# Density screening of crystals of space group P4/mmm that contain fluorine

Among 9 crystals of space group P4/mmm that contain fluorine, we look for one whose density equals 4.24 g/cm³ within 0.10 g/cm³. VASP 6.6.1 calculates the density at the PBEsol level for one candidate at a time. We have the mean atomic mass for all candidates in advance, as listed here.

```
candidate   mean atomic mass (u)
K4Mg3CuF12                 26.04
LiHF2                      11.49
BaCaF4                     42.23
TlAsF4                     59.22
LaYF6                      42.73
MgTiF4                     24.69
SrLaF5                     45.93
CaMgF4                     23.40
KMgF3                      24.08
```

Earlier results show a trend within crystals of space group P4/mmm that contain fluorine. A higher mean atomic mass mostly comes with a higher density, which points to the next candidate.

We start with LaYF6, which gives 6.36 g/cm³.

The result exceeds the target. We move to a lower mean atomic mass and take CaMgF4 (23.40 u), which yields 3.34 g/cm³.

From the last two results, a linear estimate gives a mean atomic mass of about 29.16 u. The closest candidate left is K4Mg3CuF12 (26.04 u), which gives 3.40 g/cm³.

Below target. Next comes BaCaF4, with a higher mean atomic mass (42.23 u), and the result is 4.28 g/cm³.

The result lies within the tolerance, so this is the crystal we look for, found after four runs.